**Which of the crystals with the half-Heusler structure that contain silicon has the wanted minimum optical phonon frequency**

Search among 13 crystals with the half-Heusler structure that contain silicon for one with a minimum optical phonon frequency of 236.8 cm⁻¹, with a tolerance of 4.0 cm⁻¹. The minimum optical phonon frequency of each candidate is calculated in turn, with r2SCAN in VASP. Known volumes per atom of the candidates, taken from earlier calculations:

| candidate | volume per atom (Å³) |
|---|---|
| CoPtSi | 13.617 |
| IrMoSi | 16.515 |
| PtMoSi | 17.057 |
| NiMoSi | 14.453 |
| PdMoSi | 17.146 |
| RuMoSi | 16.123 |
| HfPtSi | 18.568 |
| CoWSi | 14.018 |
| NiRuSi | 13.647 |
| TiNiSi | 14.193 |
| TaNiSi | 14.879 |
| VNiSi | 13.471 |
| NbCoSi | 14.598 |

Previous data on crystals with the half-Heusler structure that contain silicon link a larger volume per atom to a lower minimum optical phonon frequency in most cases, and that steers which candidate comes next. The search starts with PtMoSi, whose minimum optical phonon frequency comes out at 216.2 cm⁻¹. With the value too low, RuMoSi comes next for its smaller volume per atom of 16.123 Å³, and it gives 224.8 cm⁻¹. A linear estimate from the last two results places the target near a volume per atom of 14.820 Å³. The closest remaining candidate is TaNiSi (14.879 Å³), which gives 237.1 cm⁻¹. Close enough to 236.8 cm⁻¹. This crystal is the one, found after three runs.